# Tuning the in-plane stress of Cu2GeSe3 (Imm2) by biaxial strain in the (010) plane

Problem: find the biaxial strain in the (010) plane for which the in-plane stress of Cu2GeSe3 (Imm2) equals 0.643 GPa within a tolerance of 0.100 GPa. Calculations use HSE12s in the unnamed code. Consider only -1, -0.5, +0.5 and +1 %, since runs at any other setting are not possible here.

The run at +1 % returns 1.141 GPa.

The current result is too high. It is known that more stretching needs more tensile stress. The search therefore moves to -0.5 %, which gives -0.600 GPa.

A linear estimate based on the last two runs gives about +0.57 %. At +0.5 %, the nearest available setting, the result is 0.576 GPa.

The tolerance is satisfied, and the search is complete.

The runs described above are listed below in the order in which they were made.

| strain (%) | in-plane stress (GPa) |
|---|---|
| 1 | 1.141 |
| -0.5 | -0.600 |
| 0.5 | 0.576 |